To find out which biaxial strain in its plane gives Sb2Te3 (single layer) a maximum zone-centre phonon frequency without LO shift of 172.0 cm⁻¹, within 1.0 cm⁻¹, we carry out a series of PBEsol calculations in VASP 6.6.1. Calculations are available only at the following settings: -3, -1.5, 0, +1.5 and +3 %.

The first run, at -1.5 %, gives 184.6 cm⁻¹. The value is above the target, but a single run does not show the direction, so we try +1.5 % next and obtain 171.9 cm⁻¹. This is close enough to 172.0 cm⁻¹ to end the search, which took two runs in total. For reference, an interpolation between the runs gives about +1.48 % for exactly 172.0 cm⁻¹.